The task is to identify, from 9 crystals that contain nickel, a crystal whose transverse speed of sound equals 1.99 km/s within 0.05 km/s. I proceed candidate by candidate, calculating the transverse speed of sound with WC in SIESTA. To guide the search, I use the mean atomic mass, which is known for all candidates and given below.

```
candidate    structure  mean atomic mass (u)
NiO          rock salt                 37.35
Ni3Pd       Cu3Au type                 70.62
Ni3Ru       Cu3Au type                 69.29
NiO           P4_2/mmc                 37.35
Al2NiAg           R-3m                 55.13
MgNi2Te3        P6_322                 87.42
NiAu3       Cu3Au type                162.40
NiO               R-3m                 37.35
CoNiAu2Sn4        C2/m                123.30
```

For crystals that contain nickel, previous results indicate that the transverse speed of sound is mostly lower when the mean atomic mass is higher. This tells me which candidate to take next. The search starts with Ni3Pd. Its transverse speed of sound is 3.06 km/s. The result is above the target. Moving to a higher mean atomic mass, I took CoNiAu2Sn4, at 123.30 u, which gives 2.01 km/s. This crystal is the one sought, and two runs were enough to find it.